To find out which pressure gives WO3 (P4/ncc) a maximum zone-centre phonon frequency without LO shift of 1088.49 cm⁻¹, within 1.00 cm⁻¹, we carry out a series of PBEsol calculations in VASP. Calculations are available only at the following settings: 0, 2, 4 and 8 GPa.

Starting at 2 GPa, the result is 1066.26 cm⁻¹.

Being below the target, this result calls for a second run to find the trend. At 4 GPa we obtain 1072.83 cm⁻¹.

From a linear estimate based on the last two runs, the target should be reached near 8.8 GPa. The closest setting we can use is 8 GPa, and it yields 1088.99 cm⁻¹.

At 8 GPa we obtain 1088.99 cm⁻¹, which meets the target. The search needed three runs.